Target: a minimum direct gap of 1.22 eV for CdTe (zinc blende), tolerance 0.01 eV. Variable: shear strain between [001] and [110]. Calculations: GLLB-SC in GPAW 26.7.0. Structural relaxation was done separately, with HSE06, prior to these calculations. Runs are available only at the following settings: 0, +1.5, +3 and +4.5 %.

At +4.5 %, the first result is 1.17 eV. The first run used an end setting of the range and the result was too low. Only settings on one side remain. The next run uses +1.5 %, which gives 1.27 eV. A straight line through the last two runs reaches the target at about +3.0 %. The nearest available setting is +3 %, which gives 1.22 eV. The result meets the target of 1.22 eV within tolerance. The search ends after three runs.

The table below lists every run described above, in order of execution.

| strain (%) | minimum direct gap (eV) |
|---|---|
| 4.5 | 1.17 |
| 1.5 | 1.27 |
| 3 | 1.22 |